Search over pressure for a chosen volume per atom of Sr3BiAs (Pm-3m)

For Sr3BiAs (Pm-3m), the pressure that gives a volume per atom of 36.144 Å³, within 0.200 Å³, is sought with PET-OMat-S+D3(BJ) calculations in UPET 0.3.1. Available settings for runs: 0, 1.5, 3 and 4.5 GPa, and none in between.

Run one: 0 GPa, with 39.193 Å³. The value so far is too high. Since pressure lowers the volume per atom, the next run uses 3 GPa, which gives 36.075 Å³. That is close enough to 36.144 Å³, within tolerance, so no further run is made. Between runs, interpolation places exactly 36.144 Å³ near 2.93 GPa.